**How the pressure sets the density of LiInPI (R3m)**

Our aim is a density of 5.06 g/cm³ for LiInPI (R3m), within 0.01 g/cm³, by choosing the pressure. We find the right setting through PBEsol calculations done with GPAW. We are restricted here to a fixed set of settings, namely 0, 0.5, 1 and 2 GPa.

The first run, at 0 GPa, gives 4.76 g/cm³.

The result is too low. Physics helps with the next choice here: pressure raises the density. Following this, we move to 0.5 GPa, which gives 4.85 g/cm³.

A straight line through the last two runs reaches the target at about 1.67 GPa. The nearest setting available is 2 GPa, which gives 5.06 g/cm³.

This is within the tolerance, so the search ends here.